# A search among films that contain silicon for a given work function

The target is a work function of 4.7 eV, within 0.1 eV, among 12 films that contain silicon. We evaluate the candidates singly with PBE in CP2K.

Earlier calculations give the mean nearest-neighbour distance of each candidate, as the table lists.

| candidate | crystal structure | film | mean nearest-neighbour distance (Å) |
|---|---|---|---|
| TiSi(100) | – | 11 Å, Ti at the surface | 2.63 |
| Co3NiSi4(001) | P2_1 | 8.9 Å | 2.31 |
| CoPtSiGe(001) | P2_1 | 11.0 Å | 2.38 |
| HfTiSi2(010) | Pmn2_1 | 6.6 Å | 2.49 |
| Zr2TiTaSi4(100) | – | 7 Å, Ta at the surface | 2.52 |
| TiNiSi2(100) | – | 8 Å, Ti at the surface | 2.40 |
| NiPdSi2(010) | P2_1/m | 3.4 Å | 2.23 |
| Pt2Si(100) | I4/mmm | 9.9 Å | 2.47 |
| Ta5Si4Ge6(0001) | – | 11 Å, Si at the surface | 2.59 |
| NiPtSi2(100) | Pmn2_1 | 5.2 Å | 2.32 |
| Ti2WSi6(100) | – | 8 Å, Si at the surface | 2.51 |
| NiPdSiGe(010) | Pmc2_1 | 11.9 Å | 2.38 |

The search draws on earlier results for films that contain silicon, in which the work function is mostly smaller where the mean nearest-neighbour distance is larger.

1. NiPdSiGe(010) comes first and gives 4.2 eV.
2. Since the value lies below the target, we choose a smaller mean nearest-neighbour distance and calculate Co3NiSi4(001) (2.31 Å), which gives 4.7 eV.

That matches the target of 4.7 eV, and the search stops after two runs.